Finding a crystal with a given volume per atom among crystals that contain indium

Which of 8 crystals that contain indium has a volume per atom of 24.742 Å³, within 0.500 Å³? To answer this, the volume per atom of one candidate after another is calculated with PBEsol+D3 in SIESTA 5.4.2. Each candidate's mean atomic mass, which is already available, is given in the table below.

| candidate | structure | mean atomic mass (u) |
|---|---|---|
| InAlN2 | R3m | 42 |
| Ga2InP3 | P6_3mc | 58 |
| In6SbAs3N2 | P3m1 | 89 |
| GaInN2 | R3m | 53 |
| Ga2InN3 | P6_3mc | 49 |
| Ga2InAs3 | P6_3mc | 80 |
| In2SeS | R3m | 85 |
| InCuSe2 | I-42d | 84 |

Previous work on crystals that contain indium indicates that a higher mean atomic mass usually accompanies a larger volume per atom. This relation helps decide which candidate to try next. Starting with InAlN2, we obtain 12.853 Å³. The result lies below the target, so the next choice is Ga2InAs3, with a higher mean atomic mass of 80 u. This gives 24.577 Å³. That value is close enough to the target of 24.742 Å³, so this crystal is the one sought.